Calculations with r2SCAN in VASP are used to answer one question: at which pressure does RuMo (WC type) reach a lattice parameter c of 4.4195 Å, within 0.0020 Å? Runs can only be made at 0, 2.5, 5 and 7.5 GPa.

We start at 7.5 GPa. The result is 4.3985 Å.
Here the result is too low. Since pressure usually shortens the lattice parameters, we can tell where to look rather than guess. The next run uses 5 GPa, and it yields 4.4093 Å.
Drawing a straight line through the last two results, we expect the target near 2.6 GPa. We run at 2.5 GPa, the closest setting available, and obtain 4.4205 Å.
That is close enough to 4.4195 Å, and we can stop here.